The question is which strain along [0001] under uniaxial stress brings the minimum direct gap of Li3AlH6 (R-3) to 3.610 eV within 0.005 eV. I calculate this with AM05 in Quantum ESPRESSO. I used structures that had been relaxed beforehand with PBEsol. The available settings are 0, +1, +2 and +3 %, and I have no runs between them.

I start at +1 %, which gives 3.673 eV. The result lies above the target, but the direction is not yet clear from one run, so I try +2 %. That gives 3.642 eV. The last two runs, joined by a straight line, point to about +3.0 %. I take +3 % as the nearest setting and obtain 3.610 eV. This falls within the tolerance, so I ended the search.